At which biaxial strain in the (001) plane does NaLaZr2O6 (I-42m) reach a strain normal to the plane of -0.93 %, within 0.10 %? We settle this with PBE calculations done in GPAW. The available settings are -2, -1, +1 and +2 %, and any answer must come from this list.

The search begins at -1 %, with a result of 0.64 %.

Our current value was too high. Physics helps here: a crystal that is stretched in a plane usually gets thinner across it. That fixes the side of the next setting, +2 %, and the run there gave -1.12 %.

Between -1 % and +2 % the value passes the target, so we tried +1 % next. The result is -0.58 %.

No available setting meets the tolerance. The neighbours +1 % and +2 % bracket the target of -0.93 %, yet both miss it. Of the two, +2 % comes closest with -1.12 %, and interpolating linearly between them puts the target near +1.6 %.